Tuning the band gap of NaF (rock salt) by thickness of a film with (001) faces

We searched for the thickness of a film with (001) faces that brings the band gap of NaF (rock salt) to 5.66 eV within 0.01 eV, calculating each setting with PBE in FLEUR. Calculations are available only at 4.7, 7, 9.4 and 11.7 Å, so the answer is limited to these settings.

The first run, at 11.7 Å, gives 5.74 eV.

With the first run at an extreme setting giving too high a value, there was only one way to go, and 7 Å was run next, giving 5.65 eV.

The target, 5.66 eV, is thus reached within the tolerance after two runs, and the search ends.